This search covers 10 crystals that contain silver and targets a band gap of 1.0 eV within 0.1 eV. The band gap is calculated for each candidate in turn, with r2SCAN+rVV10 in the unnamed plane-wave code. The table below lists the formation energy for every candidate, taken from earlier calculations.

| candidate | formation energy (eV/atom) |
|---|---|
| Al3Ni2Ag (P4/mmm) | -0.457 |
| In2Ag3BiO6 (C2/m) | -1.117 |
| AlAgS2 (P3m1) | -0.905 |
| ScAgS2 (P3m1) | -1.492 |
| NiCu7Ag2Pd2 (Pmm2) | 0.017 |
| AgCNO (Cm) | -0.275 |
| NiAgSn (I4/mmm) | 0.048 |
| AlGaAg2S4 (Aem2) | -0.751 |
| MnAg2Sn (Heusler) | 0.056 |
| InAg4 (P-6m2) | 0.031 |

In earlier results for crystals that contain silver, candidates with a higher formation energy were mostly those with a smaller band gap. This informs which one we try next.

1. The first candidate is Al3Ni2Ag, with a band gap of 0.0 eV.
2. The result is below the target. Next is AlAgS2, with a lower formation energy of -0.905 eV/atom, giving 2.3 eV.
3. A straight line through the last two results puts the target at a formation energy of about -0.652 eV/atom. The closest remaining candidate is AlGaAg2S4 (-0.751 eV/atom), which gives 1.0 eV.

This crystal fits the search, and no further candidates need to be checked.